To find a crystal among 8 crystals that contain niobium whose formation energy equals -2.2927 eV/atom within 0.0800 eV/atom, we calculated the formation energy candidate by candidate using PBE in Quantum ESPRESSO. The table below gives the known mean atomic mass for every candidate.

| candidate | mean atomic mass (u) |
|---|---|
| TaNbWC3 (I4mm) | 82.29 |
| NbPdSi (Pnma) | 75.80 |
| NbV (CsCl type) | 71.92 |
| ZrNbP (Pnma) | 71.70 |
| LiNbSbHO6 (R3) | 31.86 |
| TiNbO4 (P2_1/c) | 34.13 |
| NaLiNbSbO6 (R3) | 34.06 |
| Ta2NbCrP4 (Pmm2) | 78.84 |

Among crystals that contain niobium, earlier results indicate that a higher mean atomic mass is mostly accompanied by a higher formation energy. This relation was used to select the next candidate. The first candidate, NbPdSi, gives a formation energy of -0.6881 eV/atom. The value exceeds the target, and we therefore selected TiNbO4, whose mean atomic mass of 34.13 u is lower. Its calculation gives -2.7826 eV/atom. As the value lies below the target, the search continued with ZrNbP, which has a higher mean atomic mass of 71.70 u and gives -0.8619 eV/atom. With the aim of reaching -2.2927 eV/atom, the search was guided by a rule that, together with the values computed so far, narrows the mean atomic mass of the wanted crystal to between 34.13 u and 71.70 u. Since no candidate left untried has a mean atomic mass in this window, the search stops at this point. In three runs, the nearest value was -2.7826 eV/atom, found for TiNbO4.